The question is which of 10 films that contain sulfur has an ionisation energy of 5.297 eV, within 0.050 eV. Candidates were calculated one after another with PBEsol using GPAW. Values of the mean nearest-neighbour distance, obtained in earlier calculations, are available for all candidates and are listed below.

| candidate | crystal structure | film | mean nearest-neighbour distance (Å) |
|---|---|---|---|
| Ge5Te4S(010) | Cm | 8.2 Å | 2.675 |
| AgGaS2(110) | I-42d | 6.0 Å | 2.299 |
| LiGaS2(010) | Pna2_1 | 3.9 Å | 2.236 |
| BaCa2S3(11-20) | P-3m1 | 4.1 Å | 2.693 |
| CdHgTeS(11-20) | P3m1 | 4.4 Å | 2.525 |
| AgBi2S3Cl(010) | P2_1/m | 6.0 Å | 2.533 |
| Ga2CS(11-20) | R3m | 7.0 Å | 2.055 |
| ZnS(10-10) | P6_3mc | 7.7 Å | 2.212 |
| BaCSNCl(010) | P2_1/m | 6.9 Å | 1.962 |
| Rb2S(010) | Pnma | 5.0 Å | 3.123 |

Among films that contain sulfur, a larger mean nearest-neighbour distance has been found in earlier results to go mostly with a lower ionisation energy, and the choice of candidates was guided accordingly.

For AgGaS2(110), the first candidate, the calculation gave 6.032 eV.

As the value exceeded the target, CdHgTeS(11-20), whose mean nearest-neighbour distance is larger at 2.525 Å, was calculated next and gave 5.551 eV.

A straight line through the last two results places the target at a mean nearest-neighbour distance of about 2.644 Å. Of the remaining candidates, Ge5Te4S(010) comes nearest (2.675 Å), and it gave 4.686 eV.

By a linear estimate from the two latest results, the target corresponds to a mean nearest-neighbour distance of about 2.569 Å. The closest remaining candidate, AgBi2S3Cl(010) at 2.533 Å, yielded 5.399 eV.

A mean nearest-neighbour distance between 2.533 Å and 2.675 Å was indicated for the wanted crystal by the results obtained so far and by the rule that guided the search. No remaining candidate has a mean nearest-neighbour distance within that range, and the search was concluded with no crystal found after four runs. The closest value among the crystals examined was 5.399 eV, for AgBi2S3Cl(010).